This section looks for the biaxial strain in the (001) plane at which the density of Ti5Nb (Pmm2) is 5.542 g/cm³, within 0.010 g/cm³. All runs use PET-OMAD-S in UPET. The accessible settings are limited to -3, -2, -1 and 0 %, and no intermediate values can be run.

The search starts at 0 %, which gives 5.510 g/cm³. Physically, stretching a crystal usually lowers its density. The value so far being too low, the next run uses -2 % and produces 5.652 g/cm³. The results at -2 % and 0 % lie on either side of the target. A run at -1 %, between them, gives 5.583 g/cm³. Since -1 % and 0 % are adjacent settings whose results enclose the target of 5.542 g/cm³, no further setting can be tried, and neither result is within the tolerance. The closest value is 5.510 g/cm³, from 0 %. By linear interpolation, the target would be reached at about -0.4 %.